Which of 12 crystals that contain titanium has a formation energy of -1.241 eV/atom, within 0.090 eV/atom? We calculate the formation energy for one candidate at a time with r2SCAN in VASP. The table below shows the volume per atom of each candidate, as found in earlier calculations.

```
candidate,structure,volume per atom (Å³)
TiW,R3,16.31
TiNbMo2Si8,Pm,14.09
ZrTiSn2O6,P4/mmm,13.15
Ti3TaNbRu5,Pm,14.98
Ti3V2Si3,P6_3/mcm,14.26
TiAl2CoNi2,Amm2,12.33
TiNbGe2,Cmmm,16.40
ScTiO3,R3m,11.97
Ti3PtSi4,Pm,14.76
TiTa2WSi4,Pmm2,15.30
Ti4C3N,Pm-3m,9.98
TiW2MoSi5,Cm,13.99
```

In crystals that contain titanium, a larger volume per atom tends to come with a higher formation energy. Earlier results show this, and it steers the next pick.

Starting with TiAl2CoNi2, we obtain -0.442 eV/atom.

Since the value is too high, the next candidate has a smaller volume per atom. That is Ti4C3N, with 9.98 Å³. Its result is -1.298 eV/atom.

The target was -1.241 eV/atom, and this crystal meets it. We stop after two runs.